Determination of the biaxial strain in the (100) plane at which TaWMoP3 (Cm) reaches a specified volume per atom

The following runs, performed with PET-MAD-S 1.6 in UPET, seek the biaxial strain in the (100) plane that brings the volume per atom of TaWMoP3 (Cm) to 14.658 Å³, with a tolerance of 0.030 Å³. Calculations are available only at the following settings: -3, -2, -1 and 0 %.

The first run, at 0 %, gives 14.880 Å³.

So far the result is too high. It is known that stretching a crystal usually gives it more volume. The search therefore moves to -1 %, which yields 14.678 Å³.

This lies within the tolerance around the target of 14.658 Å³, and the search ends after two runs.